The task is to find the biaxial strain in the (0001) plane that gives AlBPN (R3m) a volume per atom of 11.95 Å³ within 0.03 Å³. Each run is a PBEsol calculation in SIESTA. The set of possible settings is fixed: -1, 0, +1 and +2 %.

At -1 %, the first calculation gives 11.37 Å³.

So far the value is too low. The next setting follows from the fact that stretching a crystal usually gives it more volume, which points to 0 %. Its result is 11.56 Å³.

A straight line through the last two runs reaches the target at about +2.1 %. The nearest available setting is +2 %, which gives 11.96 Å³.

That result is within the tolerance of the target, which ends the search.